### Finding the share of Si replaced by Ge at which SiC (P6_3mc) reaches a target mean nearest-neighbour distance

For SiC (P6_3mc), which share of Si replaced by Ge brings the mean nearest-neighbour distance to 1.883 Å? We accept a result within 0.002 Å. Calculations are done with PET-MAD-S 1.6+D3(BJ), using UPET 0.3.1. Runs are possible only at 0, 25, 50, 75 and 100 %.

We start at 50 %. The result is 1.902 Å.

That is above the target. A single run cannot tell the direction, so we also try 25 %. It gives 1.889 Å.

Not far enough yet. The next run goes on to 0 %. It gives 1.879 Å.

The search ends without a match. The target of 1.883 Å falls between the results for 0 % and 25 %. These are neighbouring settings, but both miss the tolerance. We report 0 %, which gives 1.879 Å. Linear interpolation puts the target near 10 %.

Below are all the runs from above. They appear in the order in which they were made.

```
share replaced (%)  mean nearest-neighbour distance (Å)
50                                                1.902
25                                                1.889
0                                                 1.879
```